For Al3In3PN5 (P3m1), I look for the biaxial strain in the (0001) plane at which the volume per atom comes to 14.13 Å³, within 0.02 Å³, using PBEsol in VASP 6.6.1. The available runs cover 0, +0.8, +1.6 and +2.4 %, with nothing in between.

My first run is at 0 %. It gives 14.03 Å³.

At this point the result is too low, and stretching a crystal usually gives it more volume. That points to +0.8 %, and the run there gives 14.13 Å³.

It falls within the tolerance, which ends the search after two runs.